Among 11 films with (001) faces that contain silver, the aim is one with a surface energy of 1.03 J/m², within 0.03 J/m². Candidates are calculated one after another with PET-MAD-S 1.6 in UPET. For each candidate, the mean nearest-neighbour distance is known from previous calculations:

| candidate | crystal structure | film | mean nearest-neighbour distance (Å) |
|---|---|---|---|
| AgCl(001) | rock salt | 16.3 Å | 2.73 |
| Ag2Te(001) | P2_1/c | 15.2 Å | 2.81 |
| LiAgF4(001) | P2_1/c | 8.1 Å | 1.85 |
| AgF(001) | rock salt | 9.8 Å | 2.41 |
| AgPbAsS3(001) | P2_1/c | 7.2 Å | 2.42 |
| Ag(001) | fcc | 6.1 Å | 2.87 |
| BaTiAg2Se4(001) | I222 | 8.4 Å | 2.57 |
| Cs2AgF4(001) | I4/mmm | 14.8 Å | 2.44 |
| Ag2Pd(001) | Immm | 8.6 Å | 2.78 |
| AlAg8(001) | I4/mmm | 6.1 Å | 2.82 |
| LiAg(001) | I4_1/amd | 6.0 Å | 2.74 |

Among films with (001) faces that contain silver, a larger mean nearest-neighbour distance has mostly gone with a higher surface energy in earlier results. That guided the choice here. First candidate: AgCl(001), giving 0.20 J/m². Below the target. Ag(001) has a larger mean nearest-neighbour distance, 2.87 Å, and gives 1.04 J/m². That meets the target of 1.03 J/m², and the search stops after two runs.